This memo tracks a search on SnS2 (P6_3mc). The pressure is varied until the band gap is 1.56 eV within 0.02 eV. All runs use TASK in VASP 6.6.1. The input structures had already been relaxed using r2SCAN+D3(BJ). The run grid is fixed at 0, 2, 4, 6 and 8 GPa. Points between these settings cannot be run.

Run 1 at 0 GPa gives 2.06 eV. Too high on the first run, which used an end setting. The remaining settings all lie on one side. Next: 4 GPa. Result: 1.61 eV.

The step was too small. Going further, to 6 GPa, gives 1.49 eV. No setting meets the tolerance. The target 1.56 eV lies between the results for 4 GPa and 6 GPa, two neighbouring settings. Neither is close enough. The nearest is 4 GPa, with 1.61 eV. A straight line between the two results reaches the target at about 4.8 GPa.